# Search across crystals that contain indium for a given minimum direct gap

This workflow searches 12 crystals that contain indium for a minimum direct gap of 1.8 eV, accepting results within 0.1 eV. Each candidate is calculated in turn with TASK in GPAW 26.7.0. Before these calculations, all structures had been relaxed with r2SCAN.

For all candidates, the mean atomic mass is available in advance:

| candidate | structure | mean atomic mass (u) |
|---|---|---|
| AlIn2P3 | Imm2 | 58.3 |
| InN | wurtzite | 64.4 |
| InP | wurtzite | 72.9 |
| YInN2 | C2/m | 57.9 |
| AlIn2AsP2 | P3m1 | 65.6 |
| Al3InSb4 | I-42m | 85.4 |
| LiMg2InS4 | I-42m | 37.3 |
| InAlN2 | I-42d | 42.5 |
| AlInAs2 | I-42d | 72.9 |
| AgInTe2 | I-42d | 119.5 |
| In4AsP3 | P-43m | 78.4 |
| In2SbAs | Pmn2_1 | 106.6 |

Earlier results for crystals that contain indium show that those with a higher mean atomic mass mostly have a smaller minimum direct gap, and this guides the choice of the next candidate. First, In2SbAs is calculated, giving 0.2 eV. The last result is short of the target, so the search moves to InP, which has a lower mean atomic mass (72.9 u). It returns 1.8 eV. This crystal meets the target of 1.8 eV, which concludes the search after two runs.